**A search over biaxial strain in the (10-10) plane for the wanted in-plane stress of YSc2N3 (P-3m1)**

The goal is an in-plane stress of 2.804 GPa for YSc2N3 (P-3m1), within 0.600 GPa. We look for the biaxial strain in the (10-10) plane that gives it. The runs use CHGNet 0.3.0 in the chgnet package. The catch is that runs exist for -2, -1, +1 and +2 % and for nothing in between.

We start at -1 %. The result is -2.881 GPa.

Right now we are too low. From physics, more stretching needs more tensile stress. So the next run should use +2 %. That run gives 5.176 GPa.

A linear estimate from the last two points puts the target near +1.1 %. We run at +1 %, the closest available setting. That gives 2.530 GPa.

This meets the target 2.804 GPa within the tolerance. No more runs are needed.